For a set of 10 crystals that contain copper, a candidate with a formation energy of -1.4675 eV/atom, within 0.0300 eV/atom, was sought. The calculations were performed with VASP 6.6.1 and r2SCAN, one candidate at a time. Below, the mean nearest-neighbour distance known from earlier calculations is tabulated for each of the candidates.

```
candidate           mean nearest-neighbour distance (Å)
Cu2ZnSnS4 (Pmn2_1)                                2.316
CuAg5Sn6 (R-3)                                    2.740
CuAg2Sn (Heusler)                                 2.832
Cs3CuS (P6_3/mmc)                                 3.468
In2CuSnO6 (P-6m2)                                 2.014
In2CuAg (Pmm2)                                    2.823
Cu3Sn (Fm-3m)                                     2.636
V2AlCu (P3m1)                                     2.616
Ni3Cu3Sb2 (Pmm2)                                  2.594
Ti2AlCu (P3m1)                                    2.670
```

The choice of the next candidate was based on earlier results for crystals that contain copper, according to which a larger mean nearest-neighbour distance is mostly accompanied by a higher formation energy.

A value of 0.1614 eV/atom was obtained for the first candidate, CuAg2Sn.

The result lay above the target. Accordingly, a candidate with a smaller mean nearest-neighbour distance was selected, namely In2CuSnO6 (2.014 Å), which gave -1.4724 eV/atom.

With this value, the crystal sought was found, and no further candidates were examined.